### Screening crystals of space group P-6 that contain nitrogen by formation energy

This part looks for a crystal among 14 crystals of space group P-6 that contain nitrogen whose formation energy is -0.9318 eV/atom, with a tolerance of 0.0600 eV/atom. Candidates are calculated one after the other with PBEsol, using GPAW. The following table shows the volume per atom of the candidates, which is known from earlier calculations.

| candidate | volume per atom (Å³) |
|---|---|
| Si3Pb3N8 | 13.7 |
| Si3Ge3N8 | 11.5 |
| TaNbVN3 | 10.5 |
| Sr6AlInN6 | 19.5 |
| Si3Sn3N8 | 13.1 |
| Zr3Si3N8 | 13.5 |
| Ge3Sn3N8 | 14.2 |
| Hf3Si3N8 | 13.5 |
| TaNbN2 | 11.2 |
| TaNb5N6 | 11.2 |
| Ta2MoN3 | 11.0 |
| TiMoN2 | 10.3 |
| TaVN2 | 10.2 |
| Ta2VN3 | 10.5 |

Previous results for crystals of space group P-6 that contain nitrogen indicate that the formation energy is mostly higher where the volume per atom is larger. This relation guided the search.

The first calculation is for Sr6AlInN6 and gives -0.6867 eV/atom. Since the result is above the target, a crystal with a smaller volume per atom is chosen next. This is Ge3Sn3N8, whose volume per atom is 14.2 Å³, and it gives 0.0672 eV/atom. Here the rule of thumb fails, because the result for Ge3Sn3N8 moved away from the target. The volume per atom alone does not decide the outcome, so the search continues. Since the result is above the target, a crystal with a smaller volume per atom is chosen next. This is TaVN2, whose volume per atom is 10.2 Å³, and it gives -1.1726 eV/atom. A linear estimate points to a volume per atom of about 11.0 Å³. Among the remaining crystals, Ta2MoN3 is closest (11.0 Å³). For it, -0.9617 eV/atom is found. This is within the tolerance of the target, so this crystal is the one that was looked for.